The aim is to identify the share of S replaced by Se for which the volume per atom of S (P4/mmm) equals 21.2 Å³ to within 0.4 Å³. This is addressed by calculations with the unnamed code at the PBE level. Runs are possible at 0, 37.5, 50, 87.5 and 100 % only, and no other settings were considered.

The search is started at 37.5 %, which yields 19.3 Å³. With the value too low and the direction of change not yet known, a second setting, 50 %, is tried. This gives 20.0 Å³.

A straight line through the last two results reaches the target at about 71 %. The nearest available setting, 87.5 %, gives 22.0 Å³. Between the neighbouring settings 50 % and 87.5 %, the calculated values enclose the target of 21.2 Å³, yet neither is close enough to it. Of the two, 87.5 % is closer, giving 22.0 Å³. The target is estimated by linear interpolation to be reached near 72 %.